A band gap of 6.14 eV, within 0.20 eV, is sought among 12 crystals that contain germanium, calculating the candidates one by one with HSE06 in VASP. All structures used here had previously been relaxed with r2SCAN.

The table gives the known mean atomic mass of each candidate.

| candidate | mean atomic mass (u) |
|---|---|
| Si3Ge4Sn3 (R3m) | 73.1 |
| ScNbSiGeO8 (I-4m2) | 30.5 |
| ZnGeAs2 (Aem2) | 72.0 |
| Mg2Ag4GeSnSe8 (C2) | 81.4 |
| Cu8SiGe3 (I4mm) | 62.9 |
| SiGe6O8 (F-43m) | 39.5 |
| Sc2Ge2O7 (C2/c) | 31.6 |
| SiGeSn2O8 (C2/m) | 38.8 |
| GaGe2SbTe5 (Cm) | 108.3 |
| CaGe2 (R-3m) | 61.8 |
| HfGeN2O (Cc) | 59.0 |
| Cd4GeSn3As8 (C2) | 92.4 |

Among crystals that contain germanium, a higher mean atomic mass has mostly come with a smaller band gap in earlier results, which guides the selection.

1. The first candidate is Cu8SiGe3, with a band gap of 0.00 eV.
2. Since the result is too low, Sc2Ge2O7 is taken next, with its lower mean atomic mass of 31.6 u. It gives 6.28 eV.

This crystal is therefore the one sought, found after two runs.